To find a crystal with an entropy at 298 K of 38.89 J/(K·mol of atoms) (within 1.00 J/(K·mol of atoms)) among 10 crystals that contain lutetium, I ran PBEsol calculations in VASP, one candidate after another.

The table below gives the mean nearest-neighbour distance for each candidate, taken from earlier calculations.

| candidate | mean nearest-neighbour distance (Å) |
|---|---|
| LuHg (CsCl type) | 3.1117 |
| LuNiSb (half-Heusler) | 2.6777 |
| LuNiBi (half-Heusler) | 2.7327 |
| Lu3YNi4Sb4 (P-43m) | 2.6815 |
| LuPtSb (half-Heusler) | 2.7947 |
| LuTi3H8 (Pm-3m) | 1.9334 |
| LuYV2O8 (I-4m2) | 1.8019 |
| LuH2 (fluorite) | 2.1494 |
| LuPdSb (half-Heusler) | 2.7869 |
| LuOF (R-3m) | 2.2336 |

For crystals that contain lutetium, previous results suggest that where the mean nearest-neighbour distance is larger, the entropy at 298 K is mostly higher too. I let that guide the search. The search began with LuH2, giving 14.76 J/(K·mol of atoms). Too low, so I moved to a crystal with a larger mean nearest-neighbour distance, namely LuPtSb (2.7947 Å), which gave 40.24 J/(K·mol of atoms). A straight line through the last two results puts the target at a mean nearest-neighbour distance of about 2.7605 Å. Of those left, LuPdSb comes nearest with 2.7869 Å, and it gave 39.26 J/(K·mol of atoms). So this is the crystal in question, and the search ended after three runs.